Which of 9 films that contain molybdenum has a density of states near the Fermi level of 1.0 states/eV per atom, within 0.1 states/eV per atom? We answer this by calculating the density of states near the Fermi level of one candidate after another with PBE in VASP 6.6.1.

Earlier calculations give the mean nearest-neighbour distance for every candidate, as listed in the following table.

```
candidate        crystal structure                    film  mean nearest-neighbour distance (Å)
TaMoO4(001)                 P2_1/c                   7.4 Å                               1.9546
TiMo4(010)                    Fmmm                   4.5 Å                               2.5633
ReMoTe2S2(110)                Imm2                  15.3 Å                               2.4859
CoPtMo2Si2(110)                  –  8 Å, Pt at the surface                               2.3947
NbMoAs4(100)                  C2/m                   4.2 Å                               2.6366
Ni2WMo(001)                      –  11 Å, W at the surface                               2.5166
IrMo(110)                     Pmma                   5.9 Å                               2.5713
MoN(110)                    I4/mmm                   6.0 Å                               2.0208
W2MoSi6(110)                  C2/m                   8.5 Å                               2.5267
```

Earlier results for films that contain molybdenum link a larger mean nearest-neighbour distance to a higher density of states near the Fermi level in most cases, and the candidates are chosen accordingly. We start with TaMoO4(001), which gives 0.3 states/eV per atom. Being below the target, the result calls for a larger mean nearest-neighbour distance. The next candidate, CoPtMo2Si2(110) at 2.3947 Å, gives 0.5 states/eV per atom. This is below the target, so a crystal with a larger mean nearest-neighbour distance is next: NbMoAs4(100), with 2.6366 Å. It gives 1.0 states/eV per atom. It is the crystal that was looked for, and the search ends here.